## Matching a target density among crystals of space group I4/m

Among 10 crystals of space group I4/m, one with a density of 2.731 g/cm³, within 0.100 g/cm³, was sought. Candidates were calculated one after another with PBE, using GPAW. The mean atomic mass was already known for each candidate and is listed below.

| candidate | mean atomic mass (u) |
|---|---|
| CrAu4 | 168 |
| MgMoPb2O6 | 63 |
| Li4RhH4 | 15 |
| Sr2TiSnO6 | 44 |
| Al4W | 58 |
| Sn4O5 | 62 |
| Ca2TiSnO6 | 34 |
| PbZrO3 | 69 |
| Sr2TiIrS6 | 61 |
| Sr2NiTeO6 | 46 |

The search was guided by a trend seen earlier for crystals of space group I4/m: where the mean atomic mass was higher, the density was mostly higher as well.

The search began with Sr2TiIrS6, which gave 4.828 g/cm³.

Too high. The search moved to a lower mean atomic mass and chose Ca2TiSnO6, at 34 u, which gave 4.665 g/cm³.

The value lay above the target, so Li4RhH4, with a lower mean atomic mass (15 u), followed. It gave 2.761 g/cm³.

The search ended here, since this was the crystal that had been sought.